Which of 14 crystals of three elements has a mean nearest-neighbour distance of 3.02 Å, within 0.04 Å? To find out, the mean nearest-neighbour distance is calculated for one candidate at a time with MACE-MPA-0 in MACE.

Below, the candidates are listed together with their mean atomic mass, which is already known.

\begin{tabular}{lrr}
\hline
candidate & structure & mean atomic mass (u) \\
\hline
ScAlN2 & P-3m1 & 25.0 \\
AlCoCu & I4mm & 49.8 \\
K2ICl & R-3m & 60.1 \\
AlNiCu2 & R3m & 53.2 \\
TiCuS2 & R-3m & 43.9 \\
ZnCd2O3 & Immm & 56.4 \\
Sn4Se3S5 & R3m & 72.7 \\
ZrVN2 & P-6m2 & 42.5 \\
Ni2SiGe & Pmc2\_1 & 54.5 \\
Co5Si3Ge2 & P4/mmm & 52.4 \\
SrAuAs & P6\_3/mmc & 119.8 \\
Pb2TeSe & P3m1 & 155.2 \\
HfSi3O8 & P-4 & 32.6 \\
Cd3HgSe4 & R-3m & 106.7 \\
\hline
\end{tabular}

Among crystals of three elements, a higher mean atomic mass has mostly gone together with a larger mean nearest-neighbour distance in earlier results, and the search uses this to decide which candidate to try.

Taking Ni2SiGe first, we obtain 2.31 Å. Since the value lies below the target, we turn to a crystal with a higher mean atomic mass, namely SrAuAs with 119.8 u, and obtain 2.86 Å. Being below the target, the result points toward a higher mean atomic mass, so we calculate Pb2TeSe (155.2 u) and find 3.02 Å. Because this result meets the target of 3.02 Å within the tolerance, this crystal is the one the search was after.